I was looking for one among 13 crystals of three elements with a density of 2.9 g/cm³, to within 0.2 g/cm³. Each candidate was calculated in turn in VASP 6.6.1 using HSE06. For every candidate the mean atomic mass was already available, as listed below.

```
candidate          mean atomic mass (u)
Na2LiSb (Heusler)                    44
Al2InP3 (I-4m2)                      44
HgCdTe2 (P4/mmm)                    142
HfSn3O8 (I-42m)                      55
MgZnSe2 (Pmc2_1)                     62
BiVO4 (I4_1/amd)                     54
MgWN2 (P6_3/mmc)                     59
ScInS2 (R3m)                         56
Ca4ClF7 (Pm)                         27
CuSbS2 (Pnma)                        62
ZnSiN2 (Pna2_1)                      30
SiSn6O8 (F-43m)                      58
Mg4SiGe (P4/mmm)                     33
```

Earlier results for crystals of three elements showed that those with a higher mean atomic mass mostly had a higher density, so I used that to guide the choice.

First I calculated ZnSiN2. Its density was 4.9 g/cm³.

The result was above the target, so the next candidate needed a lower mean atomic mass. I chose Ca4ClF7 (27 u), which gave 2.9 g/cm³.

That was within the tolerance of the target, so this crystal was the one I was looking for.